## Screening crystals with the Heusler structure by maximum zone-centre phonon frequency without LO shift

Here the task is to find, among 14 crystals with the Heusler structure, a crystal whose maximum zone-centre phonon frequency without LO shift is 283 cm⁻¹, with a tolerance of 8 cm⁻¹. Each candidate is calculated separately with r2SCAN, running the unnamed code.

Here is the mean nearest-neighbour distance of each candidate, as found in earlier calculations.

```
candidate	mean nearest-neighbour distance (Å)
CrCo2Ge	2.4629
LaTiPt2	2.9872
MnNi2Ge	2.4973
Al2CoRu	2.5204
AlGaRu2	2.5893
ScZn2Au	2.7529
TaNbMo2	2.7864
Ti2CrPt	2.6593
TaWMo2	2.7589
MnPd2Ge	2.6788
TiHgPt2	2.7824
LiAl2Co	2.5168
AlFeCo2	2.4501
NaSrIn2	3.3815
```

Earlier results for crystals with the Heusler structure show that those with a larger mean nearest-neighbour distance mostly have a lower maximum zone-centre phonon frequency without LO shift. I use this to guide my choice.

To begin, I calculate TaNbMo2 and obtain a maximum zone-centre phonon frequency without LO shift of 248 cm⁻¹. Too low, then. I move to Ti2CrPt, whose mean nearest-neighbour distance is smaller at 2.6593 Å, and get 282 cm⁻¹. This is near enough to 283 cm⁻¹, and I take this crystal as the one sought.